**The electron affinity of films that contain cadmium: locating a chosen value**

Here 11 films that contain cadmium are searched for an electron affinity of 4.605 eV, within 0.050 eV, with one candidate at a time calculated by LDA in VASP. Before these calculations, the structures were relaxed with another method, r2SCAN. Values of the band gap for all candidates are available from earlier calculations and appear below.

| candidate | crystal structure | film | band gap (eV) |
|---|---|---|---|
| Cd3Te2Se(010) | Imm2 | 20.2 Å | 0.72 |
| ZnCd2Te2Se(010) | Imm2 | 4.4 Å | 1.40 |
| MgCdTe2(11-20) | P3m1 | 4.6 Å | 2.49 |
| Zn2CdSe3(11-20) | P3m1 | 4.1 Å | 2.10 |
| CsCdBr3(10-10) | P6_3/mmc | 6.6 Å | 3.04 |
| CdSnAs2(11-20) | R-3m | 4.0 Å | 1.17 |
| InCdSbS(11-20) | R3m | 6.6 Å | 1.07 |
| Cd3SeS2(100) | Imm2 | 8.4 Å | 1.43 |
| CdPb4Te4S(11-20) | R3m | 8.8 Å | 0.94 |
| CdGeAs2(110) | I-42d | 4.2 Å | 0.90 |
| CdTe(11-20) | wurtzite | 6.9 Å | 1.69 |

For films that contain cadmium, earlier results indicate that the electron affinity is mostly smaller where the band gap is larger. The search uses this as a guide.

To begin with, MgCdTe2(11-20) is calculated and yields 3.529 eV. The value falls short, so the choice falls on a smaller band gap: CdPb4Te4S(11-20) (0.94 eV) yields 4.069 eV. With the result below the target, Cd3Te2Se(010) is chosen for its smaller band gap of 0.72 eV. It gives 4.777 eV. Linear estimation from the last two results suggests a band gap of about 0.77 eV. Nearest among those left is CdGeAs2(110), with 0.90 eV, which gives 4.615 eV. The crystal thus meets the target within the tolerance, and the search ended.